Fe3Ni2 (C2/m): volume per atom against share of Fe replaced by Mo

The volume per atom of Fe3Ni2 (C2/m) should come to 13.3 Å³, within 0.1 Å³. Runs with EAM in LAMMPS 22 Jul 2025 search for the share of Fe replaced by Mo that gives it. Runs are possible only at 0, 33.3, 66.7 and 100 %.

Starting at 0 % gives 11.6 Å³.
The opening run took the outermost setting and fell short of the target. This leaves a single direction open. Moving to 33.3 % gives 12.5 Å³.
A straight line through the last two runs reaches the target at about 63 %. The nearest available setting, 66.7 %, gives 13.3 Å³.
This meets the target of 13.3 Å³ within tolerance, and no further runs are needed.